One at a time, 10 sheets that contain selenium are calculated with LDA in VASP until one has a minimum direct gap of 1.084 eV, within 0.030 eV. From earlier calculations, the candidates have the following values of mean nearest-neighbour distance.

| candidate | form | mean nearest-neighbour distance (Å) |
|---|---|---|
| ZrSeS | parallel, Se over Se | 2.58 |
| HfSeS | 3 layers | 2.55 |
| GaIn3Te2Se2 | 2 layers | 2.61 |
| TiPtSeS3 | single layer | 2.36 |
| SnSe2 | 2 layers | 2.70 |
| PtSnSeS3 | single layer | 2.42 |
| PbSe | turned 180°, Pb over a hollow | 2.79 |
| CdSe | single layer | 2.71 |
| GaInSe2 | 3 layers | 2.53 |
| PbSb2Te2Se2 | single layer | 2.92 |

In earlier results for sheets that contain selenium, the minimum direct gap was mostly smaller where the mean nearest-neighbour distance was larger. This rule, limited to sheets that contain selenium, informs the selection.

1. First candidate: HfSeS. It gives 1.348 eV.
2. Too high. The next candidate should have a larger mean nearest-neighbour distance, so SnSe2 (2.70 Å) is tried. It gives 0.855 eV.
3. On a linear estimate the target needs a mean nearest-neighbour distance of about 2.63 Å. Among the remaining candidates, GaIn3Te2Se2 is closest at 2.61 Å. Its result is 0.889 eV.
4. That is too low, so next comes a crystal with a smaller mean nearest-neighbour distance: ZrSeS, at 2.58 Å. It gives 1.072 eV.

Having found the crystal that meets the target, the search stops after four runs.